# Progress report: shear strain between [0001] and [1-100] and the mean nearest-neighbour distance of LiAlO2 (R-3m)

My target is a mean nearest-neighbour distance of 1.9405 Å for LiAlO2 (R-3m), with a tolerance of 0.0010 Å. I vary the shear strain between [0001] and [1-100] and calculate each setting with rigid-ion Morse in LAMMPS 22 Jul 2025. I have set up calculations at 0, +1.12, +2.25 and +3.38 % only. Settings between these values are not possible.

I started at 0 %, which gives 1.9477 Å.

Since the first value, taken at one end of the available settings, was too high, the remaining candidates all lie on a single side. Next comes +1.12 %, and it gives 1.9408 Å. With that, the target of 1.9405 Å is met within the tolerance, after two runs in total.